## The biaxial strain in the (0001) plane needed for a given minimum direct gap of Zr3Si3N8 (R3)

For Zr3Si3N8 (R3), the task is to find the biaxial strain in the (0001) plane at which the minimum direct gap comes to 2.373 eV, give or take 0.006 eV. The runs were done with PBEsol in VASP. Since the calculations can only be done at -2.4, -1.2, 0, +1.2 and +2.4 %, the question really comes down to which of these settings gets closest.

At 0 %, the starting point, the result is 2.429 eV. This is above the target. With only one point it is not clear in which direction to move, so I tried −2.4 % next, which gives 2.538 eV. A straight line through the last two runs reaches the target at about +1.2 %. The nearest setting available is +1.2 %, which gives 2.385 eV. Still not there, although the change went the right way. The next setting is +2.4 %, further on, and it gives 2.371 eV. That is close enough to 2.373 eV, so no further runs were needed.